Runs with PBE in Quantum ESPRESSO were used to locate the biaxial strain in the (0001) plane at which the in-plane stress of Zr4HfCN4 (R3m) equals −15.55 GPa to within 1.00 GPa. Calculations can only be done at -3, -1.5, +1.5 and +3 %.

Starting at +1.5 %, the result is 6.73 GPa. So far the value is too high. The next setting follows from the fact that more stretching needs more tensile stress, which points to −3 %. Its result is −15.16 GPa. This is close enough to −15.55 GPa, and the search ends after two runs.